## The biaxial strain in the (10-10) plane required for a prescribed density in Ru (hcp)

This search targets a density of 12.611 g/cm³ (within 0.020 g/cm³) for Ru (hcp) by varying the biaxial strain in the (10-10) plane. All runs use PET-OMAD-S in UPET. Only the settings 0, +0.75, +1.5 and +2.25 % could be computed, so the answer has to be chosen from among them.

At +0.75 %, the first calculation yields 12.483 g/cm³. At this point my result was too low. It is known that stretching a crystal usually lowers its density, so the next setting I chose was 0 %, and it yielded 12.610 g/cm³. This matches the target of 12.611 g/cm³ within the tolerance, so I stopped the search after two runs.